Tuning the volume per atom of Nb5CN4 (R-3m) by pressure

Using PBEsol in the unnamed plane-wave code, we looked for the pressure at which the volume per atom of Nb5CN4 (R-3m) comes to 10.08 Å³, allowing a deviation of 0.03 Å³. Calculations are available only at 0, 5, 10 and 20 GPa, so the answer is limited to these settings.

At 0 GPa, the starting point, the result is 10.63 Å³. The value so far is too high, and since pressure lowers the volume per atom, the next run moved to 5 GPa, which gave 10.47 Å³. By a linear estimate from the last two results the target lies near 17.2 GPa, so the next run was at 20 GPa, the closest available, giving 10.06 Å³. With this the target of 10.08 Å³ is met within the tolerance, and the search is complete.

The table below lists all runs described above, in the order in which they were made.

| pressure (GPa) | volume per atom (Å³) |
|---|---|
| 0 | 10.63 |
| 5 | 10.47 |
| 20 | 10.06 |